To find the biaxial strain in the (010) plane at which Ti3Nb2Cr3N8 (Pm) has a density of 6.153 g/cm³ (within 0.009 g/cm³), I ran a series of SevenNet-0 calculations with SevenNet. We can run the calculation at 0, +1.2, +2.4 and +3.6 % and at no other setting.

The search begins at 0 %, which gives 6.327 g/cm³. Because stretching a crystal usually lowers its density, a result that is too high points toward +2.4 %. Running that setting gives 6.238 g/cm³.

The change was in the right direction, though not enough of it, so the next run continues to +3.6 %. The result is 6.152 g/cm³. This is close enough to the target of 6.153 g/cm³, and the search ends after three runs.